Which share of Te replaced by Se brings the density of Te (P3_121) to 5.41 g/cm³? We accept results within 0.06 g/cm³. Each run is done with GPAW at the PBE+D3(BJ) level. Runs are only possible at 0, 8.3, 41.7, 75 and 100 %.

The first run, at 41.7 %, gives 6.25 g/cm³.

This is too high. One run does not show which way to go, so we try 100 % next. It gives 5.40 g/cm³.

That is within the tolerance of the target. The search ends here.

Interpolated between the runs, the setting for exactly 5.41 g/cm³ is about 99.31 %.